For Ba2TaBiO6 (Pmm2), we look for the biaxial strain in the (100) plane that brings the volume per atom to 18.735 Å³, to within 0.070 Å³, using PBE calculations in VASP. Runs can be done only at 0, +1.5, +3 and +4.5 %, and at no other settings.

The search opens with a run at 0 %. The result is 18.278 Å³.
So far the result is too low, and stretching a crystal usually gives it more volume. That points to +1.5 %, and the run there gives 18.713 Å³.
This result is within tolerance, and the search is done.